This section follows a search among 14 sheets that contain bismuth for an ionisation energy of 5.51 eV, within 0.10 eV, in which the candidates are calculated one at a time with PBE+D3(BJ) in Quantum ESPRESSO. Previous calculations have already established the mean nearest-neighbour distance of the candidates, and these values are listed here.

\begin{tabular}{lrr}
\hline
candidate & form & mean nearest-neighbour distance (Å) \\
\hline
Bi2Se2S & parallel, Se over Se & 2.8726 \\
Bi2Te3 & single layer & 3.0954 \\
BiSbTe3 & turned 180°, Te over a deeper Te & 3.0526 \\
Bi2TeSe2 & 3 layers & 2.9437 \\
BiSbTe2Se & single layer & 3.0086 \\
InBiSe3 & 2 layers & 2.7716 \\
CaBiS2F & 2 layers & 2.5070 \\
BiSbS2I2 & single layer & 2.7532 \\
BiBr3 & 2 layers & 2.8866 \\
ZnBi2Se4 & 2 layers & 2.7752 \\
Al2Cu2Bi2S3Cl8 & 2 layers & 2.2365 \\
BiSb3Te6 & 2 layers & 3.0244 \\
LiBiCl4 & single layer & 2.6377 \\
NaBiCl4 & single layer & 2.7306 \\
\hline
\end{tabular}

Earlier results for sheets that contain bismuth show that those with a larger mean nearest-neighbour distance mostly have a lower ionisation energy. This guides the choice among the candidates. For the first candidate, BiBr3, the ionisation energy is found to be 7.09 eV. As the last result is too high, we move to Bi2Te3, whose mean nearest-neighbour distance is larger at 3.0954 Å, and obtain 5.38 eV. Joining the last two results by a straight line suggests a mean nearest-neighbour distance of about 3.0795 Å for the target. Among the crystals not yet calculated, BiSbTe3, with 3.0526 Å, lies nearest, and its result is 4.79 eV. Contrary to the rule of thumb, BiSbTe3 takes the result further from the target, which shows that the mean nearest-neighbour distance is not the only factor at work. We continue the search all the same. Being too low, this points towards a smaller mean nearest-neighbour distance. The candidate Bi2TeSe2, with a mean nearest-neighbour distance of 2.9437 Å, gives 5.46 eV. This is the crystal that was sought, and the search ends here.